### Finding the biaxial strain in the (001) plane that gives MgGa2GeN4 (I-4) a wanted band gap

At which biaxial strain in the (001) plane does the band gap of MgGa2GeN4 (I-4) reach 3.191 eV, within 0.010 eV? We answer this with HSE06@PBE calculations in GPAW 26.7.0. All structures had first been relaxed with a separate method, PBEsol. Only the settings -0.75, 0, +0.75 and +1.5 % are available for runs.

We start at 0 % and get 3.260 eV. The result lies above the target. A second run at +1.5 % shows which way to go: it gives 3.158 eV. Draw a straight line through the last two results: it hits the target near +1.01 %. The nearest setting we can use is +0.75 %, and it gives 3.213 eV. The target of 3.191 eV lies between the results for +0.75 % and +1.5 %, yet both miss the tolerance. We therefore report +0.75 %, the closer one, with 3.213 eV. Drawing a line between the two results, we would reach the target near +1.05 %.